This section records a search for the biaxial strain in the (0001) plane at which the density of CdPbTe2 (R-3m) equals 8.04 g/cm³ to within 0.01 g/cm³. All runs used PBEsol in VASP. Only the settings -1.5, -0.75, 0, +0.75 and +1.5 % are open to calculation here.

I started at 0 %, which gives 7.93 g/cm³. So far the value is too low. Since stretching a crystal usually lowers its density, I moved to −0.75 %, which gives 7.98 g/cm³.

The linear estimate from the last two runs is about −1.65 %. I used −1.5 %, the nearest setting available, and it gives 8.04 g/cm³. This is within the tolerance, so I ended the search here.